For Zn3TeSeS (Cm), we look for the strain along [010] under uniaxial stress at which the minimum direct gap comes to 1.06 eV, allowing a deviation of 0.01 eV. Each run uses TPSS in VASP. The crystal structures used here had previously been relaxed with PBE. Calculations are available only at the following settings: -2.4, -1.6, -0.8 and 0 %.

Starting at 0 %, the calculation yields 1.19 eV. Here the first result is too high, and it came from an extreme setting. That leaves settings on one side only. Taking -1.6 % next, we obtain 1.10 eV. From a linear estimate based on the last two results, the target lies near -2.31 %. At -2.4 %, the closest setting, the result is 1.06 eV. This is within the tolerance, so the search ends.